We want the minimum direct gap of AlGaInP3 (Cm) to come to 1.43 eV, within 0.01 eV, and ask which biaxial strain in the (100) plane achieves this. The answer comes from PBE calculations in VASP. The choice is restricted to -0.75, 0, +0.75 and +1.5 %, since these are the only settings at which a run can be made.

At 0 %, the starting point, the result is 1.47 eV. The value is too high, but from one run we cannot tell the direction. So we try +1.5 %, which gives 1.30 eV. The target is caught between 0 % and +1.5 %. A run at +0.75 %, in between, gives 1.43 eV. The run at +0.75 %, with 1.43 eV, meets the target, and we stop after three runs.